The aim is to find the share of Zn replaced by Cu at which CaZn5 (P6/mmm) has a lattice parameter a of 5.3374 Å, to within 0.0100 Å. Each run uses r2SCAN in VASP. Only the settings 0, 40, 60, 80 and 100 % can be computed.

At 80 %, the starting point, the result is 5.1025 Å.

Since the value is too low and one run cannot indicate the direction, 100 % is tried next and gives 5.0750 Å.

Since the value moved away from the target, the direction is reversed. At 60 % the result is 5.1261 Å.

The direction was right and the step too short. At 40 %, further on, the value is 5.2498 Å.

The value moved toward the target without reaching it, so the search continues to 0 %. There the result is 5.3396 Å.

This is within the tolerance, and the search ends.

The runs described above are listed below in the order in which they were made.

<table>
<tr><th>share replaced (%)</th><th>a (Å)</th></tr>
<tr><td>80</td><td>5.1025</td></tr>
<tr><td>100</td><td>5.0750</td></tr>
<tr><td>60</td><td>5.1261</td></tr>
<tr><td>40</td><td>5.2498</td></tr>
<tr><td>0</td><td>5.3396</td></tr>
</table>